Question: which of 9 films with (110) faces that contain molybdenum reaches a surface energy of 3.423 J/m², within 0.100 J/m²? I answer it one calculation at a time, with PBEsol in GPAW 26.7.0. From previous calculations, the candidates have the following mean nearest-neighbour distances:

| candidate | crystal structure | film | mean nearest-neighbour distance (Å) |
|---|---|---|---|
| WMo2(110) | I4/mmm | 6.6 Å | 2.649 |
| Mo6C5(110) | C2/m | 8.8 Å | 2.003 |
| WMoGe4(110) | Cmme | 8.1 Å | 2.533 |
| Ba2CaMoO6(110) | Fm-3m | 8.8 Å | 2.109 |
| WMoSi4(110) | P4/mmm | 9.0 Å | 2.531 |
| ReMoTe2S2(110) | Imm2 | 5.0 Å | 2.450 |
| TiMoSi4(110) | F222 | 6.1 Å | 2.447 |
| WMo(110) | CsCl type | 13.3 Å | 2.667 |
| MoSiGe(110) | I4mm | 9.2 Å | 2.554 |

For films with (110) faces that contain molybdenum, I know from earlier results that the surface energy is mostly higher when the mean nearest-neighbour distance is larger. I pick candidates accordingly.

First candidate: WMoGe4(110). Result: 2.006 J/m². That is below the target. Next is WMo(110), with a larger mean nearest-neighbour distance of 2.667 Å. Result: 3.364 J/m². The search ends with WMo(110): 3.364 J/m².